The search ran over 11 crystals that contain arsenic, looking for a minimum direct gap of 1.57 eV within 0.05 eV. Candidates were calculated one after another with PBE+D4 in VASP 6.6.1. Earlier calculations had already given us the mean nearest-neighbour distance of all the candidates. They are listed here.

```
candidate,structure,mean nearest-neighbour distance (Å)
Al2Ga2AsP3,Fmm2,2.366
Al2AsP,P3m1,2.388
AlGa4SbAs4,Imm2,2.480
AlGa2As3,Imm2,2.451
GaAlAs2,Pmc2_1,2.449
GaAs,wurtzite,2.450
AlInSbAs,Pmm2,2.582
AlGa2As3,P3m1,2.452
GaAs,zinc blende,2.453
AlIn2As3,Imm2,2.516
B2SbAs,P-4m2,2.136
```

Earlier work on crystals that contain arsenic had shown that a larger mean nearest-neighbour distance mostly meant a smaller minimum direct gap, so we chose accordingly.

The search began with AlInSbAs, at 0.22 eV.

That was too low, so the next crystal had a smaller mean nearest-neighbour distance. It was Al2Ga2AsP3, with 2.366 Å, and it gave 1.59 eV.

So this crystal was the one, and the search ended.